**Screening crystals that contain carbon for a chosen elastic constant C11**

Target: an elastic constant C11 of 600 GPa (tolerance 20 GPa) among 12 crystals that contain carbon. I run PBEsol in VASP on one candidate after another. Earlier calculations give the following volume per atom for the candidates:

| candidate | volume per atom (Å³) |
|---|---|
| NbMoC2 (P4/mmm) | 10.6 |
| B2CS (R3m) | 8.9 |
| Zr2Hf2CN3 (P-3m1) | 11.8 |
| TaNb2C3 (P-3m1) | 11.0 |
| SiSnC2 (R3m) | 13.1 |
| Zr4C3N (Pm-3m) | 12.5 |
| ZrHf3Al2C2 (P3m1) | 16.5 |
| ZnCdC2N4 (R-3m) | 11.8 |
| Sc3CdC (Pm-3m) | 18.4 |
| Sc3ZnC (Pm-3m) | 17.8 |
| B2SeC (I-42d) | 9.7 |
| Ni3AgC (Pm-3m) | 10.8 |

I go by a trend from earlier results for crystals that contain carbon: the ones with a larger volume per atom mostly have a lower elastic constant C11. The first crystal I calculate is Sc3CdC, with an elastic constant C11 of 143 GPa. The result is too low. Next is NbMoC2, with a volume per atom of 10.6 Å³, which is smaller. It gives 585 GPa. That is the one. I stop here.